# Finding the pressure at which W5Mo3 (P2) reaches a target mean nearest-neighbour distance

Calculations with PBE in VASP 6.6.1 are used to find the pressure at which the mean nearest-neighbour distance of W5Mo3 (P2) equals 2.748 Å within 0.002 Å. The choice is limited to 0, 4, 8, 12 and 16 GPa, since calculations are possible at these settings and at no others.

A first run at 4 GPa yields 2.734 Å.

It is known that pressure usually brings the atoms closer together. Because the current value is too low, the next run used 0 GPa and obtained 2.747 Å. That result is within the tolerance, and the search stops after two runs.